Finding the strain along [0001] under uniaxial stress that gives BaCO3 (R3m) a chosen minimum direct gap

We want the strain along [0001] under uniaxial stress at which BaCO3 (R3m) has a minimum direct gap of 5.29 eV. A deviation of up to 0.01 eV is acceptable. The calculations use r2SCAN in Quantum ESPRESSO 7.5. Runs are available only at 0, +1.5, +3 and +4.5 %.

We begin at 0 %. The result is 5.36 eV. The search starts at the edge of the range of settings. That first value is already too high. So every remaining candidate lies on one side. Next comes +1.5 %. The result is 5.29 eV. That result is close enough to the target of 5.29 eV. The search stops here.